### Finding the biaxial strain in the (10-10) plane that gives MgTe (NiAs type) a chosen volume per atom

In this example we want to find the biaxial strain in the (10-10) plane at which the volume per atom of MgTe (NiAs type) comes to 25.69 Å³, within 0.05 Å³. We answer this with calculations using SevenNet-l3i5+D3(BJ) in SevenNet 0.13.0. Only -2, -1, 0, +1 and +2 % are available as settings for the runs, and any answer must be chosen from among them.

To get started, we calculate at +2 % and obtain 25.98 Å³.

Because the current value is too high, we need to push it the other way. Here a basic physical fact helps: stretching a crystal usually gives it more volume. Following it, we choose 0 % and obtain 25.45 Å³.

Using a straight line through the last two points, we estimate that the target lies at about +0.9 %. The run at +1 %, the nearest available setting, yields 25.72 Å³.

This is close enough to 25.69 Å³ to count as a match, so no further runs are needed. In total we made three runs.

The table below lists every run described above, in the order in which we carried them out.

| strain (%) | volume per atom (Å³) |
|---|---|
| 2 | 25.98 |
| 0 | 25.45 |
| 1 | 25.72 |